### Maximum gap near the Fermi level among magnesium-doped crystals

The task is to find, among 9 magnesium-doped crystals, one with a maximum gap near the Fermi level of 1.87 eV, within 0.10 eV. Candidates are calculated one by one with HSE06 in the unnamed plane-wave code.

Earlier calculations give the distance to the site's neighbours for each candidate. The values are listed below.

```
candidate      crystal structure                      defect  mean distance to neighbours (Å)
ZnTe                    wurtzite  Mg-doped, cell of 36 atoms                           2.7644
InCuSe2                    I-42d  Mg-doped, cell of 32 atoms                           2.5704
CaWO4                     I4_1/a  Mg-doped, cell of 24 atoms                           2.3608
ZrO2                      P2_1/c  Mg-doped, cell of 24 atoms                           2.1725
Zn3Cd2Se4S                   R3m  Mg-doped, cell of 40 atoms                           2.4909
PbSe                   rock salt  Mg-doped, cell of 32 atoms                           2.8880
CdAg2GeTe2Se2                 C2  Mg-doped, cell of 32 atoms                           2.7040
SrTiO3                    I4/mcm  Mg-doped, cell of 40 atoms                           2.6973
Na2Ge3P3                    C2/m  Mg-doped, cell of 32 atoms                           3.3158
```

For magnesium-doped crystals, distance to the site's neighbours and maximum gap near the Fermi level mostly move in opposite directions in earlier results. A larger distance to the site's neighbours thus points to a smaller maximum gap near the Fermi level. This rule is limited to magnesium-doped crystals. For the first candidate, Mg-doped Na2Ge3P3, the maximum gap near the Fermi level is 1.26 eV. The result is below the target, so we pick a crystal with a smaller distance to the site's neighbours. This is Mg-doped PbSe, with 2.8880 Å. It yields 0.76 eV. With Mg-doped PbSe, the value went the wrong way. The distance to the site's neighbours alone does not decide the outcome. We go on. Since the result is too low, the next choice is Mg-doped CdAg2GeTe2Se2, with a smaller distance to the site's neighbours of 2.7040 Å. The calculation gives 0.57 eV. Mg-doped CdAg2GeTe2Se2 does not follow the rule of thumb. Its result lies further from the target. The distance to the site's neighbours is clearly not the only factor, and the search goes on. Since the result is too low, the next choice is Mg-doped Zn3Cd2Se4S, with a smaller distance to the site's neighbours of 2.4909 Å. The calculation gives 1.87 eV. Its result meets the target of 1.87 eV. This crystal is the answer.